The pressure is varied until the density of NbWCN (P3m1) lies within 0.020 g/cm³ of 11.959 g/cm³. The density is obtained with PBEsol in VASP 6.6.1. Only the settings 0, 3, 6, 9 and 12 GPa are available for calculation.

The search starts at 0 GPa, which gives 11.861 g/cm³. The search has so far given a value that is too low. We used the fact that pressure raises the density to choose the next setting. That setting is 6 GPa. The result is 12.065 g/cm³.

From a straight line through the last two results, the target lies at about 2.9 GPa. The next run is at 3 GPa and gives 11.965 g/cm³. This run at 3 GPa gives 11.965 g/cm³, which meets the target of 11.959 g/cm³. The search took three runs.

The table below lists all runs described above in the order in which they were made.

```
pressure (GPa)  density (g/cm³)
0                        11.861
6                        12.065
3                        11.965
```